Which of 8 crystals of 5 elements comes to an effective hole mass of 0.51 mₑ, within 0.07 mₑ? Calculations with LDA in VASP, made one candidate at a time, answer this. The crystal structures were relaxed beforehand with a different method, PBE.

Earlier calculations give the band gap for every candidate, as shown below.

| candidate | band gap (eV) |
|---|---|
| ZrSi2GeN4O2 (P1) | 3.1 |
| Y2Sc4AlInN8 (P-1) | 0.5 |
| Zn4Si2GeSnN8 (P1) | 1.8 |
| BaSrTiSnO6 (Pmmm) | 2.4 |
| Sn2Pb4TeSeS4 (Amm2) | 0.7 |
| Lu2TaNbSi4O16 (P-4m2) | 2.6 |
| Cs2SnI3BrCl2 (Cm) | 0.6 |
| Ba3ZrTiSnO9 (Amm2) | 2.5 |

Earlier results show a tendency among crystals of 5 elements: a larger band gap mostly goes with a larger effective hole mass. This served as a guide for the choice. A first calculation for ZrSi2GeN4O2 gave 2.95 mₑ. With the result too high, a smaller band gap was called for, and Y2Sc4AlInN8 (0.5 eV) came next, giving 0.46 mₑ. Its value matches the target of 0.51 mₑ within the tolerance, so this is the crystal I was looking for.